Calculations with PBEsol in SIESTA were run on one candidate at a time to find which of 16 crystals of space group P4/mmm had a density of states near the Fermi level of 0.455 states/eV per atom, within 0.040 states/eV per atom. Before these calculations, the structures had been relaxed with PBE.

For each candidate, the mean atomic mass was known beforehand:

| candidate | mean atomic mass (u) |
|---|---|
| Ba2NbSnO6 | 58.23 |
| NiMo | 77.32 |
| TiNb3Ru4 | 91.36 |
| MnGa | 62.33 |
| Sr2HfNbO6 | 54.26 |
| TiNbPb2O6 | 65.12 |
| CaMgTi2P4 | 35.50 |
| Co3Pt2Mo5 | 104.67 |
| LaYNi2Se6 | 81.90 |
| LaYNi2S6 | 53.76 |
| LaYFe2O6 | 43.55 |
| ZnPt6Si | 157.99 |
| Mn5Co3Pt2 | 84.16 |
| Ca2TiNbO6 | 31.69 |
| Mn4Zn3Au | 76.61 |
| ZrTiCu2 | 66.55 |

Among crystals of space group P4/mmm, a higher mean atomic mass had mostly gone with a higher density of states near the Fermi level in earlier results, and the choice was guided by this. The first candidate was Sr2HfNbO6, with a density of states near the Fermi level of 0.220 states/eV per atom. The result was below the target, so the next candidate had a higher mean atomic mass. This was NiMo (77.32 u), which gave 1.055 states/eV per atom. A straight line through the last two results gave about 60.75 u for the mean atomic mass at the target. The candidate left closest to this was MnGa, at 62.33 u, and it gave 0.482 states/eV per atom. Its result lay close enough to the target of 0.455 states/eV per atom, so this was the crystal that was looked for.